Using GPAW 26.7.0 with PBEsol, several runs were made to find the biaxial strain in the (10-10) plane at which YB2 (P6/mmm) has a product of resistivity and mean free path of 11.169 ×10⁻¹⁶ Ω m², allowing a difference of 0.010 ×10⁻¹⁶ Ω m². It should be kept in mind that runs are possible only at -1.5, -0.75, 0, +0.75 and +1.5 %.

Starting at 0 %, the calculated value is 11.215 ×10⁻¹⁶ Ω m². So far the value is too high, and one run cannot tell which way to go. The second run, at +0.75 %, gives 11.253 ×10⁻¹⁶ Ω m². Following a straight line through the last two points, the target should be reached at about −0.91 %. At −0.75 %, the closest setting available, the result is 11.197 ×10⁻¹⁶ Ω m². Drawing a straight line through the last two results puts the target at about −1.50 %. The closest available setting is −1.5 %, and there the value is 11.139 ×10⁻¹⁶ Ω m². In the end, no setting meets the tolerance. The target of 11.169 ×10⁻¹⁶ Ω m² is bracketed by the neighbouring settings −1.5 % and −0.75 %, of which −0.75 % is closer, giving 11.197 ×10⁻¹⁶ Ω m². If the result changes linearly between them, the target would be reached at about −1.11 %.